Here we search among crystals. There are 10 films with (001) faces to choose from. We want an ionisation energy of 7.660 eV (within 0.100 eV). Each calculation uses VASP 6.6.1 with SCAN and covers one candidate. The structures used here were not relaxed with the same method. They had been relaxed with r2SCAN first. Before we start, here is the band gap of each candidate, taken from earlier calculations.

```
candidate     crystal structure                     film  band gap (eV)
MgZnO2(001)            I4_1/amd                   10.6 Å            1.9
MgC2(001)                I4/mmm                   14.1 Å            2.5
AgCl(001)                     –  11 Å, Ag at the surface            1.5
YNbO4(001)                 P2/c                   10.5 Å            3.9
BiPO4(001)                 Cmcm                   14.4 Å            4.2
BaO(001)              rock salt                    8.2 Å            2.4
MgSe(001)             rock salt                   13.6 Å            2.4
LiAgCl2(001)                  –  11 Å, Li at the surface            2.5
GeO2(001)              P4_12_12                    7.2 Å            2.7
CaBr2(001)               rutile                    4.4 Å            5.4
```

In earlier results for films with (001) faces, band gap and ionisation energy mostly rise together. So we pick candidates by their band gap.

1. Candidate one is YNbO4(001), with a result of 7.481 eV.
2. With the result below the target, the search moved to BiPO4(001), whose band gap is larger at 4.2 eV, and obtained 7.538 eV.
3. To bring the value up, the next candidate has a larger band gap: CaBr2(001) (5.4 eV). The result is 7.707 eV.

That is our crystal. In total we made three runs.